The task: find the strain along [0001] under uniaxial stress at which InCuO2 (R-3m) has a band gap of 0.37 eV, within 0.01 eV. We use LDA in FLEUR for each run. The crystal structures were relaxed beforehand with a different method, PBE. Keep the available settings in mind. They are -3, -2, -1 and 0 %, and nothing in between.

The first run, at 0 %, gives 0.20 eV. Since the first setting was at the end of the list and gave a value that is too low, the remaining settings all lie on one side. We take -1 %. The result is 0.26 eV. A straight line through the last two runs reaches the target at about -2.8 %. The nearest available setting is -3 %. It gives 0.37 eV. Good, that is within the tolerance. No more runs are needed.

Here are all the runs from above, in the order in which they were done.

| strain (%) | band gap (eV) |
|---|---|
| 0 | 0.20 |
| -1 | 0.26 |
| -3 | 0.37 |